# Searching crystals of space group R3 for a chosen band gap

To find which of 13 crystals of space group R3 reaches a band gap of 3.9 eV, to within 0.2 eV, the candidates go through PBEsol calculations in CP2K one at a time. All geometries had first been relaxed with r2SCAN, a different method from the one used here.

For each candidate, the table below gives its mean atomic mass, which is known beforehand.

| candidate | mean atomic mass (u) |
|---|---|
| Nb3MoO6 | 47 |
| ScGa2InO6 | 40 |
| Li7NbO6 | 17 |
| Sr2Al3Ge3PbH3 | 57 |
| GaIn5N6 | 61 |
| TaNbH2O6 | 37 |
| AlGa2InO6 | 38 |
| Li2SnTeO6 | 36 |
| Li2ZrTeO6 | 33 |
| Li2ZrWO6 | 38 |
| Li2WSnO6 | 41 |
| LaSc2AlO6 | 35 |
| Sc2AlInO6 | 33 |

Within crystals of space group R3, earlier results link a higher mean atomic mass to a smaller band gap in most cases. That link steers the choice. The search starts with GaIn5N6, whose band gap turns out to be 0.0 eV. That is too low, so the next candidate should have a lower mean atomic mass: Li2ZrTeO6, at 33 u. It gives 3.1 eV. The value falls short, which calls for a lower mean atomic mass. Next comes Li7NbO6, with 17 u, and it yields 3.8 eV. This crystal meets the target, and the search stops here.